Calculations with PBEsol, performed in VASP 6.6.1, are used to find the biaxial strain in the (001) plane at which Sr2TiNbO6 (P4/mmm) has a density of 5.424 g/cm³, allowing a deviation of 0.006 g/cm³. Calculations are available only at the settings 0, +0.5, +1 and +1.5 %.

The initial run is made at 0 % and gives 5.501 g/cm³. At this stage the value was too high. It is known that stretching a crystal usually lowers its density. The search therefore turned to +1 %, and the result was 5.421 g/cm³. That result is within the tolerance, and the search is complete after two runs.